## The density of states near the Fermi level of W2MoN3 (Amm2) as a function of biaxial strain in the (010) plane

We ask at which biaxial strain in the (010) plane the density of states near the Fermi level of W2MoN3 (Amm2) reaches 0.515 states/eV per atom, within 0.002 states/eV per atom. PBE calculations in GPAW 26.7.0 answer this. Calculations are available only at -3, -1.5, 0, +1.5 and +3 %.

At +1.5 %, the result is 0.565 states/eV per atom. Too high so far. With one run, the way is unclear. We test -1.5 %, which gives 0.514 states/eV per atom. The tolerance is met, and the search ends here.